**Matching a wanted defect formation energy within a set of point defects in crystals that contain titanium**

Which of 14 point defects in crystals that contain titanium has a defect formation energy of 6.017 eV, within 0.600 eV? We calculate the defect formation energy for one candidate at a time, with PBEsol in Quantum ESPRESSO. Below is the outward shift of the neighbours of each candidate, as found in earlier calculations.

| candidate | crystal structure | defect | mean outward shift of neighbours (Å) |
|---|---|---|---|
| BaSr2Ti3O9 | P4/mmm | O vacancy (site 1 of 4), cell of 29 atoms | 0.10 |
| HfTiO4 | P-42_1m | Ti-on-Hf antisite, cell of 24 atoms | -0.08 |
| TiNbRu2 | Heusler | Nb vacancy, cell of 31 atoms | 0.00 |
| ZrTiPb2O6 | Pmm2 | O vacancy (next to 2 Zr), cell of 29 atoms | 0.02 |
| BaSrTi2O6 | R3m | Ti vacancy (site 1 of 2), cell of 29 atoms | 0.18 |
| HfTi3N4 | R-3m | Ti vacancy (site 1 of 2), cell of 31 atoms | 0.07 |
| ZrTiCN | R3m | Ti vacancy, cell of 27 atoms | 0.12 |
| Ti3CN2 | P-3m1 | Ti vacancy (next to 6 N), cell of 23 atoms | 0.07 |
| CaTiSiO5 | C2/c | Ti-on-Si antisite, cell of 32 atoms | 0.15 |
| MgTiAlInN4 | P3m1 | N vacancy (next to 1 Al, 1 In and 3 Mg), cell of 31 atoms | 0.05 |
| TiSiO4 | F-43m | Ti vacancy, cell of 23 atoms | 0.14 |
| Zr3Ti5N4 | Amm2 | Ti-on-Zr antisite (site 2 of 3), cell of 24 atoms | -0.08 |
| TiNb7N8 | Pmm2 | N vacancy (site 3 of 4), cell of 31 atoms | 0.00 |
| Li2TiO3 | Immm | Ti-on-Li antisite, cell of 30 atoms | -0.07 |

We choose the next candidate with a rule from earlier results. For point defects in crystals that contain titanium, the defect formation energy is mostly higher when the outward shift of the neighbours is larger.

We start with the Ti vacancy in HfTi3N4. The result is 3.994 eV. This lies below the target. So we move to a larger outward shift of the neighbours. The O vacancy in BaSr2Ti3O9 has 0.10 Å and gives 5.438 eV. The result for the O vacancy in BaSr2Ti3O9, 5.438 eV, lies within the tolerance. We stop after two runs.